## Finding a crystal with a target band gap among crystals of space group Pmm2

Which of 15 crystals of space group Pmm2 reaches a band gap of 0.184 eV within 0.040 eV? I address this with PBE+D3(BJ) calculations in CP2K, one candidate after another.

From earlier calculations, I have the following values of formation energy for the candidates.

```
candidate,formation energy (eV/atom)
AlInSbAs,-0.156
Si2Ge3Sn3,0.124
AlGaSbAs,-0.209
Cd3HgSe2S2,-0.498
SrZnAsI,-0.728
SrSn2PbO6,-1.776
Al2In2SbAs2P,-0.235
CaZnAsI,-0.733
Al4Sb3P,-0.198
GaInSbN,0.081
GaBSbAs,0.200
CdPbTeSe,-0.281
BaSn2PbO6,-1.784
CaSn2PbO6,-1.730
CaSe3,-0.899
```

Since earlier results for crystals of space group Pmm2 mostly pair a higher formation energy with a smaller band gap, I use the formation energy to pick which candidate to try. The first candidate is SrZnAsI, for which I obtain 0.929 eV. The result exceeds the target. I therefore choose Si2Ge3Sn3, whose formation energy is higher at 0.124 eV/atom, and obtain 0.000 eV. From a linear estimate based on the last two results, I expect the target near a formation energy of -0.045 eV/atom. The nearest remaining candidate is AlInSbAs, at -0.156 eV/atom, which yields 0.186 eV. This crystal matches the target of 0.184 eV within the tolerance, so it is the one I was looking for. The search took three runs.